At which biaxial strain in the (0001) plane does the volume per atom of TiRuO3 (R3c) reach 10.183 Å³, within 0.010 Å³? Calculations with MACE-MPA-0 in MACE 0.3.16 answer this. We can compute the crystal only at -3, -2, -1 and 0 %.

Starting at 0 %, we get 10.439 Å³. So far the result is too high, and physics points the way: stretching a crystal usually gives it more volume. The search therefore tries -1 % and obtains 10.356 Å³. Drawing a straight line through the two latest points puts the target near -3.1 %. At -3 %, the nearest setting we can use, the value is 10.185 Å³. That meets the target of 10.183 Å³ within the tolerance, so no further runs are needed.

The following table collects each calculation from the text, in the sequence in which it ran.

| strain (%) | volume per atom (Å³) |
|---|---|
| 0 | 10.439 |
| -1 | 10.356 |
| -3 | 10.185 |